There are 11 crystals that contain phosphorus to choose from. We want one with a band gap of 1.44 eV, give or take 0.09 eV. Each candidate is calculated in turn with HSE06 in the unnamed code. The crystal structures were relaxed beforehand with a different method, PBE.

Here are the candidates with their mean atomic mass, which is already known.

| candidate | structure | mean atomic mass (u) |
|---|---|---|
| BPO4 | I-4 | 18 |
| GaIn3As2P2 | R3m | 78 |
| BP | R-3m | 21 |
| Ga6SbAs3P2 | Cm | 69 |
| In8PN7 | Cm | 65 |
| Al4SbAs2P | Cm | 51 |
| ZnCdP4 | F222 | 50 |
| Ga6SbAs3PN | Cm | 67 |
| Al5Sb2P3 | R3m | 47 |
| Ga2In3P5 | I-4m2 | 64 |
| GaP | zinc blende | 50 |

For crystals that contain phosphorus, earlier results point one way. When the mean atomic mass is higher, the band gap is mostly smaller. That helps decide which candidate to try. The first candidate is Al5Sb2P3. Its band gap comes out at 0.83 eV. That is too low. So the next crystal should have a lower mean atomic mass. We pick BP, with 21 u. It gives 1.46 eV. This is the crystal the search was looking for.